# Tuning the density of C (diamond) by strain along [001] under uniaxial stress

We seek the strain along [001] under uniaxial stress that brings the density of C (diamond) to 3.458 g/cm³. The tolerance is 0.006 g/cm³. Calculations use PBE in CP2K 2026.2. Calculations are available only at 0, +1.5, +3 and +4.5 %.

The first run, at 0 %, gives 3.505 g/cm³.

So far the value is too high. The next setting is +1.5 %, chosen because stretching a crystal usually lowers its density. It gives 3.462 g/cm³.

The result lies within the tolerance. The search ends after two runs.